The task is to find the share of Ge replaced by Bi that puts the lattice parameter c of SiGe (Cm) at 15.540 Å, with a tolerance of 0.020 Å. We calculate with PBEsol, using the unnamed code. The available settings are 0, 5.56, 8.33 and 16.67 %. There are no runs at any other setting.

The first calculation, at 5.56 %, yields 15.272 Å. Too low, and one run alone gives no direction. At 16.67 % the result is 15.554 Å. This lies within the tolerance of the target, and the search is done.